The task is to find, among 13 crystals that contain vanadium, a crystal whose volume per atom is 16.32 Å³ to within 0.30 Å³. Candidates are computed one by one with PBEsol in VASP. We already have the mean atomic mass for all candidates. These values are listed here.

```
candidate	mean atomic mass (u)
YV2GaO8 (I-4)	32.38
Zr2V2SiGe (P4mm)	64.17
Li4TaV2BiO12 (R3)	35.58
Sr2ScVO6 (I4/m)	36.71
VGaPb2O6 (Pmm2)	63.11
NbVSi2 (Immm)	50.00
TiVHg (I4mm)	99.80
Ti3V5Cr16 (P-43m)	51.26
VMnInB2 (C2/m)	48.46
HfVSi2 (R-3m)	71.40
ZrVW (Imma)	108.67
V3RuO8 (Pmmm)	31.82
Ti3VWC5 (R3m)	43.84
```

Earlier results for crystals that contain vanadium show that those with a higher mean atomic mass mostly have a larger volume per atom. This guides the choice of the next candidate.

We start with Li4TaV2BiO12, whose volume per atom comes out as 10.13 Å³. The value is below the target, so we turn to a crystal with a higher mean atomic mass. For TiVHg, at 99.80 u, the result is 16.47 Å³. Since the result lies within the tolerance, this is the crystal sought and no further candidates need checking.